**Finding the pressure that gives LiI (rock salt) the wanted mean nearest-neighbour distance**

At which pressure does the mean nearest-neighbour distance of LiI (rock salt) reach 2.890 Å, within 0.009 Å? I ran PET-OMAD-S calculations in UPET to find out. The runs are limited to the following settings: 0, 1.5, 3 and 6 GPa.

Starting point 0 GPa, result 2.949 Å.

The value so far is too high. Since pressure usually brings the atoms closer together, the next run goes to 1.5 GPa, which gives 2.891 Å.

That meets the target of 2.890 Å within the tolerance. The search is finished.